### Screening crystals that contain fluorine for a required band gap

We look among 12 crystals that contain fluorine for one with a band gap of 6.8 eV, to within 0.3 eV. Each candidate is calculated separately with r2SCAN in the unnamed plane-wave code.

Previous calculations provide the volume per atom for every candidate:

| candidate | structure | volume per atom (Å³) |
|---|---|---|
| CaH2F4 | Fddd | 10.53 |
| CaCd3F8 | Cmmm | 13.13 |
| Sc2F | P4_2/nmc | 19.63 |
| RbKF2 | R-3m | 20.53 |
| NaScTl2F6 | Fm-3m | 15.76 |
| LiF | CsCl type | 7.97 |
| Na3OF | Pm-3m | 16.43 |
| H4NF | P6_3mc | 10.14 |
| K2IF | R-3m | 29.76 |
| MgF2 | rutile | 10.88 |
| BaCa3F8 | Cmmm | 14.94 |
| AgReF6 | R-3 | 13.08 |

For crystals that contain fluorine, previous results indicate that the band gap mostly falls as the volume per atom rises: a larger volume per atom tends to mean a smaller band gap. The choice of candidate follows this trend.

We start with NaScTl2F6. It gives 5.0 eV.

The result falls short, so we pick AgReF6, with a smaller volume per atom of 13.08 Å³. Its result is 0.0 eV.

AgReF6 went the wrong way, contrary to the rule of thumb. Clearly the volume per atom does not decide everything here, and we carry on. Since the value is too low, the next choice is LiF, whose volume per atom of 7.97 Å³ is smaller. It yields 8.9 eV.

According to a straight line through the two most recent results, the target corresponds to a volume per atom of about 9.18 Å³. The candidate closest to this value is H4NF, with 10.14 Å³, and it produces 6.6 eV.

That meets the requirement, and this crystal is the one the search was after. The search took four runs.